I wanted the pressure at which CoNi (P4/mmm) has a lattice parameter c of 3.4770 Å, to within 0.0040 Å. To find it, I ran PBEsol in Quantum ESPRESSO. I have 0, 5, 10 and 15 GPa to choose from when setting up runs, and nothing in between.

I started at 15 GPa, which gives 3.4658 Å. The result so far is too low. Since pressure usually shortens the lattice parameters, I moved to 5 GPa, which gives 3.5068 Å. Drawing a straight line through the last two results puts the target near 12.3 GPa. So next is 10 GPa, giving 3.4861 Å. No available setting hits the target. The results for 10 GPa and 15 GPa bracket 3.4770 Å, yet both miss the tolerance. I note 10 GPa as the closest, at 3.4861 Å, and a linear interpolation puts the target at roughly 12.2 GPa.

Here are all the runs described above, in the order I made them.

| pressure (GPa) | c (Å) |
|---|---|
| 15 | 3.4658 |
| 5 | 3.5068 |
| 10 | 3.4861 |